Target: a strain normal to the plane of 2.393 % for TaAs (WC type), within 0.200 %. Parameter: biaxial strain in the (0001) plane. Method: rSCAN in GPAW. Only the settings -3, -1.5, +1.5 and +3 % can be run.

At -1.5 %, the calculated value is 1.165 %. So far the value is too low. It is known that a crystal that is stretched in a plane usually gets thinner across it. The next setting is therefore -3 %, which gives 2.395 %. This meets the target of 2.393 % within the tolerance, and the search stops here.